Which of 12 crystals of three elements has a volume per atom of 10.84 Å³, within 0.90 Å³? The volume per atom is calculated with PBE in the unnamed plane-wave code, one candidate at a time.

The mean atomic mass of each candidate is already known and is listed below.

| candidate | mean atomic mass (u) |
|---|---|
| Be3GeF2 (R-3m) | 22.94 |
| TiAs3Te (Pmmm) | 80.05 |
| Ga2SnO4 (Fmmm) | 46.02 |
| MgCd3S4 (P4/mmm) | 61.22 |
| AlIn5N6 (P-3m1) | 57.09 |
| NaInSe (P-6m2) | 72.26 |
| Ba2SeS (R-3m) | 96.42 |
| CdHg2S3 (P6_3mc) | 101.63 |
| Cd3TeSe2 (P3m1) | 103.80 |
| Ag2BrCl (R-3m) | 82.77 |
| MgCdS4 (P4/mmm) | 44.16 |
| Mg6TiW (Amm2) | 47.19 |

Among crystals of three elements, those with a higher mean atomic mass have mostly been found to have a larger volume per atom as well. The choice is guided accordingly.

For TiAs3Te, the first candidate, a volume per atom of 22.79 Å³ is calculated.

As the value lies above the target, Ga2SnO4 is selected, having a lower mean atomic mass of 46.02 u. It gives 20.56 Å³.

The value exceeds the target. Next, Be3GeF2 is chosen for its lower mean atomic mass (22.94 u), and 11.46 Å³ is obtained.

This crystal is accordingly taken as the one that was looked for, and no further crystals are examined.